At which strain along [11-20] under uniaxial stress does the minimum direct gap of Si3PbC4 (P3m1) reach 2.744 eV, to within 0.004 eV? Calculations with r2SCAN0 in VASP 6.6.1 are used to find out. The geometries were not relaxed with the method used here but beforehand with PBE. Runs are possible at -0.75, 0, +0.75 and +1.5 % and at no other settings.

The first run, at 0 %, gives 2.731 eV.

This is below the target. With only one result, the direction is not yet known, so a second run at +1.5 % is needed. It yields 2.752 eV.

From the last two runs, a linear estimate places the target near +0.93 %. The run at +0.75 %, the nearest available, yields 2.743 eV.

The result falls within the tolerance, so no further runs are needed. In all, three runs were made.